Which of 13 crystals of three elements has a mean nearest-neighbour distance of 2.742 Å, within 0.040 Å? Candidates are calculated one by one, using PBE+D3 in CP2K 2026.2. For guidance, the mean atomic mass of each candidate, already known, is tabulated below.

```
candidate	structure	mean atomic mass (u)
CdPbS2	R-3m	96
In2SbAs	P3m1	107
Lu2BiP	R-3m	147
Cs2ClF	R-3m	80
RbNa3F4	Imma	29
Al3AsP2	Imm2	36
Si2GeC	Cm	35
Na3HI2	P4/mmm	54
Rb5PH2	P4/mmm	58
Sn3PbO8	Immm	58
Al5Sb4P	R3m	65
SrCd2As2	P-3m1	92
AlB5As6	P-62m	44
```

Past results for crystals of three elements suggest that a higher mean atomic mass mostly means a larger mean nearest-neighbour distance, and this is used to guide the search.

The first candidate is Si2GeC, with a mean nearest-neighbour distance of 2.045 Å.

Next comes CdPbS2, chosen for its higher mean atomic mass of 96 u because the last result was too low, and it yields 2.815 Å.

The straight line through the two latest results meets the target at a mean atomic mass of about 90 u. Among the remaining crystals SrCd2As2, with 92 u, is closest, and its result is 2.819 Å.

The result for SrCd2As2 moved away from the target, contrary to the rule of thumb, so the mean atomic mass is not the only factor at work. Being too high, this points towards a lower mean atomic mass. The candidate Cs2ClF, with a mean atomic mass of 80 u, gives 3.227 Å.

Cs2ClF departs from the rule of thumb, its result lying further from the target, so the mean atomic mass alone is an imperfect guide. Since the value is too high, the search moves to a lower mean atomic mass and takes Al3AsP2 (36 u), which yields 2.384 Å.

From the last two results, a linear estimate puts the target at a mean atomic mass of roughly 55 u. Among those left, Na3HI2 is nearest with 54 u. It yielded 2.750 Å.

That matches the target of 2.742 Å, so this is the crystal being looked for.